### Picking from crystals of 5 elements a crystal with the right effective electron mass

Here is the search for an effective electron mass of 0.406 mₑ, within 0.010 mₑ, among 8 crystals of 5 elements. The effective electron mass was calculated for one candidate at a time, with vdW-DF-cx in SIESTA 5.4.2. The crystal structures themselves come from an earlier relaxation with r2SCAN.

Earlier calculations already give us the band gap for every candidate, listed here:

```
candidate       structure  band gap (eV)
Mg2Cd2HgTe2Se3         P1            1.0
Al2GaInSbAs3           P1            0.4
KCaCO3F             P-6m2            4.6
Mg2Cd2HgTe3Se2         C2            1.0
Al2GaInSbP3            P1            0.7
Mg2Cd2HgTeSe4          C2            1.1
BaHfSnPbO6         P4/mmm            1.8
BaHfSnPbO6           P4mm            2.3
```

For crystals of 5 elements, previous results suggest that where the band gap is larger, the effective electron mass is mostly larger too. I let that guide the search.

The first candidate was KCaCO3F, with an effective electron mass of 0.604 mₑ. With the result too high, I turned to BaHfSnPbO6 (P4mm), which has a smaller band gap (2.3 eV), and obtained 0.398 mₑ. This crystal fits the target, so no further candidates needed checking.